### NaAlTe2 (I4/mcm): mean nearest-neighbour distance against strain along [100] under uniaxial stress

Question: at which strain along [100] under uniaxial stress does the mean nearest-neighbour distance of NaAlTe2 (I4/mcm) reach 2.8188 Å, within 0.0007 Å? Calculations with PBEsol in VASP answer it. The only available settings are 0, +1.5, +3 and +4.5 %.

First run at +3 %: 2.8258 Å. That is too high, and one run does not show which way to go, so a second run follows at 0 %: 2.8331 Å. The last step moved away from the target, so the search turns to +4.5 %, on the other side. It gives 2.8188 Å. With this result inside the tolerance, the search is complete.